Step by step: matching a target density of states near the Fermi level among crystals of space group P-4m2

We have 13 crystals of space group P-4m2, and we want to find one with a density of states near the Fermi level of 1.00 states/eV per atom, within 0.03 states/eV per atom. The density of states near the Fermi level is calculated with PBE in VASP, one candidate at a time. Before these calculations, the crystal structures had been relaxed with PBEsol.

Before we start, it helps to look at the known mean atomic mass of each candidate, listed below.

| candidate | mean atomic mass (u) |
|---|---|
| NbFeCo3Cu3 | 64.5 |
| La3Sc3Hg2C2 | 97.7 |
| Co2Ni3Cu3 | 60.6 |
| Al3Ga3Cd2 | 64.4 |
| NbVCo3Cu3 | 63.9 |
| NbCo3Cu3Ru | 70.2 |
| TiTaO4 | 48.8 |
| NbCo3Cu3Os | 81.3 |
| RbVCuN2 | 45.6 |
| Fe2Co3Pd3 | 76.0 |
| HfNbO4 | 55.9 |
| Co2Ni3Ru3 | 74.6 |
| Y2Ti2S3O3 | 41.8 |

Among crystals of space group P-4m2, a higher mean atomic mass mostly goes together with a higher density of states near the Fermi level, as earlier results show. This gives us a useful hint for choosing the next candidate. To begin, we calculate TiTaO4 and obtain a density of states near the Fermi level of 0.71 states/eV per atom. Too low. So the next pick has a higher mean atomic mass. NbVCo3Cu3, with 63.9 u, gives 0.99 states/eV per atom. This lies close enough to 1.00 states/eV per atom, so the search ends with this crystal after two runs.